The density of crystals that contain niobium: a search for a given value

To find a crystal among 14 crystals that contain niobium with a density of 15.6 g/cm³, within 0.4 g/cm³, the candidates were calculated one by one with PBEsol, using VASP 6.6.1. The search made use of the mean atomic mass, known for every candidate, as listed in the following table.

| candidate | structure | mean atomic mass (u) |
|---|---|---|
| Ti2NbVPdSi3 | Pmmm | 53.8 |
| TiNbCo4 | Pmma | 62.8 |
| TiTaNb2N4 | P4/mmm | 58.8 |
| NbW2 | I4/mmm | 153.5 |
| TiTaNb2Ru8 | R3m | 101.9 |
| NbV3Se8 | C2/m | 73.1 |
| NbN | zinc blende | 53.5 |
| Ta2NbC3 | P-62m | 81.8 |
| NbAu3 | P4/mmm | 171.0 |
| ZrNbGe2O8 | I-4m2 | 38.1 |
| TaNbW2Si8 | P-1 | 72.2 |
| TaNbCo4 | P-6m2 | 84.9 |
| TaNbW2Mo2 | Amm2 | 138.9 |
| TaNb2BiO10 | P-4 | 52.6 |

In selecting candidates, I relied on the trend found earlier for crystals that contain niobium: those with a higher mean atomic mass mostly showed a higher density. The calculation for NbAu3, the first candidate, gave 16.7 g/cm³. The result was too high. A candidate with a lower mean atomic mass was therefore chosen, NbW2 at 153.5 u, and it gave 15.7 g/cm³. This crystal therefore matched the target of 15.6 g/cm³, and the search was complete after two runs.